Here we search for one setting. What biaxial strain in the (10-10) plane brings the in-plane stress of Na2HCl (R-3m) to 0.19 GPa? We accept any result within 0.04 GPa. The runs use VASP 6.6.1 with PBE. The answer must come from the settings we can actually run. Those are -1, -0.5, +0.5 and +1 %, and only those.

First try: -0.5 %. This gives -0.20 GPa.

We are too low at the moment. Recall that more stretching needs more tensile stress. This points us to +0.5 %, which gives 0.20 GPa. That is within the tolerance, so the search ends.